Problem: at which strain along [0001] under uniaxial stress does the mean nearest-neighbour distance of Be3Cd3SeS5 (P3m1) reach 2.2450 Å, to within 0.0010 Å? This is answered by calculations with PBEsol in VASP 6.6.1. The available settings are -1, 0, +1 and +2 %. Runs cannot be performed anywhere else.

A first calculation at 0 % yields 2.2309 Å.

So far the result is too low, and stretching a crystal usually moves its atoms apart. This points to +1 %, where we obtain 2.2376 Å.

A linear estimate from the last two runs puts the target near +2.1 %. We take the closest setting, +2 %, and obtain 2.2446 Å.

This meets the target: at +2 % the value is 2.2446 Å, against 2.2450 Å, after three runs.

The following table sets out each run in turn, in the order in which the calculations were made.

```
strain (%)  mean nearest-neighbour distance (Å)
0                                        2.2309
1                                        2.2376
2                                        2.2446
```